We want to know the strain along [0001] under uniaxial stress for which the transverse strain of Mg2TiGeO6 (R3) comes to −0.28 % within 0.03 %. Calculations with PBEsol, carried out in VASP, will tell us. Keep in mind that runs are available only at -1.6, -0.8, +0.8 and +1.6 %, so the answer has to be one of these values.

A first run at −1.6 % gives a value of 0.32 %. Since the value is too high and a crystal that is stretched in one direction usually shrinks across it, there is no need to test settings on the other side. The next run, at −0.8 %, produces 0.16 %. A linear estimate from the last two runs puts the target at roughly +1.40 %. The nearest setting available is +1.6 %, which gives −0.30 %. This meets the target of −0.28 % within the tolerance, and the search is complete.